We look for the biaxial strain in the (100) plane at which TaNbRu6 (P4/mmm) has a volume per atom of 14.340 Å³. A result within 0.020 Å³ of this counts as a match. All runs use PBEsol in VASP. We cannot choose any setting we like here. The only ones we can run are -1.5, -0.75, 0, +0.75 and +1.5 %.

The search starts at 0 %, where the result is 14.295 Å³. The value so far is too low. We know that stretching a crystal usually gives it more volume, so the next setting should lie on the side this points to. We try +1.5 %, which gives 14.467 Å³. The target lies between the results at 0 % and +1.5 %, so the next run is at +0.75 %, which lies between them. It gives 14.380 Å³. Between 0 % and +0.75 % there is no further setting to try, and the target of 14.340 Å³ falls between their results. Since neither lies within the tolerance, no setting matches. Of the two, +0.75 % comes closest, giving 14.380 Å³. Joining the two results by a straight line, we would reach the target at about +0.40 %.

The following table gathers the runs we have just walked through, from first to last.

```json
[
  {"strain (%)": 0, "volume per atom (Å³)": 14.295},
  {"strain (%)": 1.5, "volume per atom (Å³)": 14.467},
  {"strain (%)": 0.75, "volume per atom (Å³)": 14.380}
]
```